### Matching a wanted electron affinity among films with (010) faces

Here the aim is to find, among 8 films with (010) faces, one with an electron affinity of 5.05 eV, within 0.05 eV. The calculations use PBEsol in GPAW 26.7.0 and cover one candidate at a time. The following table collects known values. It lists the mean nearest-neighbour distance of each candidate, as found in earlier calculations.

| candidate | crystal structure | film | mean nearest-neighbour distance (Å) |
|---|---|---|---|
| In3SbAsP(010) | Cm | 6.5 Å | 2.601 |
| Cd2SnO4(010) | – | 10 Å, Cd at the surface | 2.095 |
| TaVO5(010) | P2_1/m | 3.7 Å | 1.760 |
| Pb3TeSe2(010) | C2/c | 13.2 Å | 2.912 |
| GaCuSeS(010) | Cc | 15.4 Å | 2.295 |
| AlGa2As3(010) | Cmc2_1 | 3.5 Å | 2.418 |
| SnSiO4(010) | Cmmm | 16.1 Å | 1.850 |
| Al2GaAs3(010) | Imm2 | 6.0 Å | 2.454 |

The choice is guided by earlier results. For films with (010) faces, those with a larger mean nearest-neighbour distance mostly show a smaller electron affinity.

First, In3SbAsP(010) is calculated. The result is 4.59 eV.

The value is too low. So the search moves to a smaller mean nearest-neighbour distance. The next candidate is AlGa2As3(010) (2.418 Å), which gives 3.49 eV.

The value for AlGa2As3(010) does not follow the rule of thumb. It moved away from the target. Other factors besides the mean nearest-neighbour distance matter. The search continues. Since the result is too low, we move to TaVO5(010), whose mean nearest-neighbour distance of 1.760 Å is smaller. Its result is 5.04 eV.

This crystal is the one sought. The search took three runs.